The pressure at which InF3 (R-3c) attains a specified volume per atom

The volume per atom of InF3 (R-3c) is to be brought to 12.3 Å³, within 0.1 Å³, by adjusting the pressure. All runs use AM05 in SIESTA. The admissible settings are limited to 0, 5, 10 and 15 GPa.

The run at 0 GPa returns 14.2 Å³.

At this stage the result is too high. It is known that pressure lowers the volume per atom. The search therefore moves to 5 GPa, where the value is 13.1 Å³.

From the last two runs, a linear estimate puts the target at approximately 8.6 GPa. The nearest setting that can be used is 10 GPa, which gives 12.3 Å³.

The value is sufficiently close to the target of 12.3 Å³, and the search is complete after three runs.